At which thickness of a film with (100) faces does the surface energy of Ni2WMo2 (C2/m) reach 2.591 J/m², within 0.008 J/m²? Calculations with PBE in GPAW can answer this. Runs were possible at a fixed set of settings only. These were 4, 7.9, 11.9 and 15.9 Å.

The first run is at 7.9 Å. It gives 2.742 J/m².

That is too high. One run does not show which way to go, so we try 4 Å. It gives 2.587 J/m².

This is close enough to the target of 2.591 J/m². The search stops after two runs.